## Tuning the strain along [110] under uniaxial stress to reach a chosen minimum direct gap in Si (diamond)

The goal is a minimum direct gap of 3.08 eV for Si (diamond), within 0.03 eV. We look for the strain along [110] under uniaxial stress that gives it. The runs use HSE03 in VASP 6.6.1. All structures had already been relaxed with PBEsol. The values here were calculated on those structures. The catch is that runs exist for 0, +1.5, +3 and +4.5 % and for nothing in between.

We start at +4.5 %. The result is 2.66 eV.

At the extreme setting used first, the computed value is too low. The remaining settings lie on a single side, and +3 % is taken next. It gives 2.86 eV.

Use the last two points for a linear estimate. That gives about +1.3 %. The available setting nearest to it is +1.5 %, with 3.02 eV.

That step went the right way, but not far enough. So we go further, to 0 %. It gives 3.16 eV.

The target 3.08 eV is between two neighbouring settings, 0 % and +1.5 %. Each result is outside the tolerance. The closer of the two is +1.5 %, which gives 3.02 eV. If we connect the two results with a straight line, it reaches the target at about +0.9 %.